Finding the pressure that gives C (diamond) a chosen elastic constant C12

The goal is to find the pressure that gives C (diamond) an elastic constant C12 of 176.59 GPa, within 2.00 GPa. Calculations with PBEsol in VASP are used for this. We were limited to runs at 0, 4, 8 and 12 GPa.

A first run is made at 0 GPa. It gives 141.61 GPa. The first result, taken at the outermost setting, was under the target. The search can only move one way from there, so 4 GPa followed, giving 153.34 GPa. A straight line through the last two runs reaches the target at about 11.9 GPa. The nearest available setting is 12 GPa. It gives 176.43 GPa. This value is close enough to 176.59 GPa. No further runs are needed.